We search for the share of Mg replaced by Ca that brings the maximum zone-centre vibration frequency of MgSe (zinc blende) to 223.66 cm⁻¹. The tolerance is 4.00 cm⁻¹. All runs use r2SCAN in the unnamed code. Calculations can be done for 0, 16.7, 66.7, 83.3 and 100 % and for no other setting.

First run: at 16.7 %, the value is 297.45 cm⁻¹. Too high so far. To find the direction, we try 66.7 %. The result is 271.41 cm⁻¹. Not far enough yet. Continuing in the same direction to 83.3 % gives 258.07 cm⁻¹. That step helped, but not enough. We go on to 100 %. There the value is 226.36 cm⁻¹. This result meets the target. The search stops after four runs.